### Target change in volume per atom: a search through point defects in crystals that contain aluminium

Calculations with GFN1-xTB in tblite were run on 10 point defects in crystals that contain aluminium, one at a time, to find one whose change in volume per atom reached 4.34 % within 0.10 %.

For each candidate the distance to the site's neighbours had been calculated before. The table gives these values.

\begin{tabular}{lrrr}
\hline
candidate & crystal structure & defect & mean distance to neighbours (Å) \\
\hline
GaAlAs2 & P-4m2 & Si-doped, +2\% biaxial strain in the (001) plane, cell of 32 atoms & 2.3794 \\
Al3Ga3As5P & P3m1 & Te-doped, cell of 48 atoms & 2.7300 \\
AlGa2InAs4 & R3m & Sb-doped, cell of 32 atoms & 2.6205 \\
AlGa5As6 & Pm & Hg-doped, cell of 24 atoms & 2.6640 \\
Al2GaAs3 & Imm2 & 25\% Si & 2.3339 \\
AlGa3As3P & Cm & 8.33\% Ge & 2.5967 \\
Al4AsP3 & Amm2 & 12.5\% Pb & 2.7372 \\
Al2Ga2AsP3 & Fmm2 & Sn-doped, cell of 32 atoms & 2.6408 \\
Al3Ga4As7 & R3m & P-doped, cell of 42 atoms & 2.4408 \\
Al5GaAs6 & P3m1 & 20\% Si & 2.3778 \\
\hline
\end{tabular}

The next candidate was chosen using earlier results for point defects in crystals that contain aluminium, in which a larger distance to the site's neighbours mostly came with a larger change in volume per atom.

First candidate: Al5GaAs6 with 20% Si. Its change in volume per atom came out as 0.39 %.

Since the value was too low, the next candidate needed a larger distance to the site's neighbours. Al4AsP3 with 12.5% Pb, at 2.7372 Å, was run and gave 4.41 %.

The value fell within the tolerance, so the search ended with this crystal.